Which of the 10 films with (11-20) faces that contain chlorine reaches an ionisation energy of 6.4 eV, within 0.1 eV? We answer this by calculating candidates one at a time with PBE0@PBE in GPAW. Before these calculations, the structures had already been relaxed with PBE.

For each candidate, the band gap is known from previous calculations, as listed below.

| candidate | crystal structure | film | band gap (eV) |
|---|---|---|---|
| SrPbCl4(11-20) | R-3m | 7.5 Å | 5.52 |
| Sr3Ge2PbCl12(11-20) | – | 8 Å, Ge at the surface | 5.30 |
| Sr3Ca2PbCl12(11-20) | – | 8 Å, Ca at the surface | 6.05 |
| CsMgICl2(11-20) | – | 7 Å, I at the surface | 5.15 |
| NaHClF(11-20) | R3m | 10.2 Å | 6.92 |
| CsMgCl3(11-20) | – | 7 Å, Cl at the surface | 6.74 |
| Sr2ClF3(11-20) | R3m | 4.2 Å | 7.25 |
| CsMgHCl2(11-20) | – | 7 Å, H at the surface | 5.89 |
| Tl3ICl2(11-20) | P-6m2 | 6.9 Å | 3.95 |
| Sr3Hg2PbCl12(11-20) | – | 8 Å, Hg at the surface | 4.27 |

A useful guide comes from earlier results for films with (11-20) faces that contain chlorine: where the band gap is larger, the ionisation energy is mostly higher as well.

The first candidate is CsMgICl2(11-20), and its ionisation energy comes out as 7.1 eV. Since the value is too high, we picked Tl3ICl2(11-20), which has a smaller band gap of 3.95 eV. The result is 6.4 eV. That matches the target of 6.4 eV within the tolerance, and the search ends after two runs.